## Crystals that contain gallium: search for a given degree of spin polarisation near the Fermi level

We searched 9 crystals that contain gallium for one with a degree of spin polarisation near the Fermi level of 33.2 % (within 2.0 %). Candidates were calculated one after another with LDA in FLEUR MaX-R8.1. Structure relaxation had been done in advance, with PBE.

Each candidate's mean atomic mass was available before the search:

| candidate | mean atomic mass (u) |
|---|---|
| MnGa (P4/mmm) | 62.3 |
| Mn6AlGaC2 (Fm-3m) | 45.0 |
| Mn2Al2GaPb (P4mm) | 73.5 |
| Ga2Fe3Co3Ir2 (P4mm) | 86.8 |
| Mn6GaSn (P-6m2) | 64.8 |
| Mn2AlGa2 (Cmmm) | 55.3 |
| Mn2Al2GaGe (P4mm) | 51.0 |
| MnGaGe (P4/nmm) | 65.8 |
| Mn2Al2GaSi (P4mm) | 43.6 |

The choice followed earlier results for crystals that contain gallium, in which a higher mean atomic mass was mostly accompanied by a higher degree of spin polarisation near the Fermi level.

The first candidate was Mn2Al2GaSi, and its degree of spin polarisation near the Fermi level came out as 0.3 %.

Too low. The next candidate, Mn2Al2GaPb, had a higher mean atomic mass of 73.5 u and came out at 18.9 %.

This was too low, so a crystal with a higher mean atomic mass came next: Ga2Fe3Co3Ir2, whose mean atomic mass is 86.8 u. It gave 41.0 %.

The search was closed after three runs without finding a suitable crystal. To reach 33.2 %, the mean atomic mass would have had to lie between 73.5 u and 86.8 u, going by the rule and the results obtained. The untried candidates all fell outside this range. The closest value recorded was 41.0 %, for Ga2Fe3Co3Ir2.